The task is to find which of 11 crystals of four elements has a formation energy of −0.4879 eV/atom, within 0.0900 eV/atom. We calculate the formation energy for one candidate at a time with PBE in GPAW.

For each candidate, the mean nearest-neighbour distance is known from previous calculations:

| candidate | mean nearest-neighbour distance (Å) |
|---|---|
| TaNbV2O8 (Pmmm) | 1.997 |
| SrHfAl2O6 (Imm2) | 1.976 |
| Al2Ag2TeSe3 (C2) | 2.518 |
| CdSi2SnO7 (C2) | 1.738 |
| TiGeSn2Se8 (P-4) | 2.433 |
| YScInN3 (I4mm) | 2.272 |
| TiAlWMo (F-43m) | 2.734 |
| NbV2WO8 (Pmmm) | 1.978 |
| K2SnPbCl6 (P4/mmm) | 3.022 |
| ZrHf4C2N3 (Imm2) | 2.271 |
| BaTi2SnO6 (Amm2) | 1.990 |

Earlier results for crystals of four elements show that those with a larger mean nearest-neighbour distance mostly have a higher formation energy. We use this to guide the choice.

Our first candidate, TaNbV2O8, gives a formation energy of −2.4515 eV/atom.

Too low. We pick TiAlWMo, whose mean nearest-neighbour distance is larger at 2.734 Å, and obtain −0.1179 eV/atom.

Drawing a straight line through the last two points, we expect the target near a mean nearest-neighbour distance of 2.617 Å. We pick Al2Ag2TeSe3 (2.518 Å), the nearest remaining, and get −0.5444 eV/atom.

Al2Ag2TeSe3 gives −0.5444 eV/atom, close enough to −0.4879 eV/atom, so we stop here after three runs.